Adjustment of the biaxial strain in the (100) plane to reach a chosen volume per atom for Ag2GeS3 (Cmc2_1)

The aim here is to find the biaxial strain in the (100) plane at which Ag2GeS3 (Cmc2_1) has a volume per atom of 23.055 Å³, within 0.008 Å³, using SevenNet-l3i5 calculations in SevenNet. Runs are possible at 0, +0.8, +1.6 and +2.4 % and at no other setting.

At +0.8 %, the initial run yields 23.152 Å³. At this point the result is too high. It is known that stretching a crystal usually gives it more volume, so the search moves to 0 %, obtaining 23.060 Å³. With this value inside the tolerance, the workflow finishes.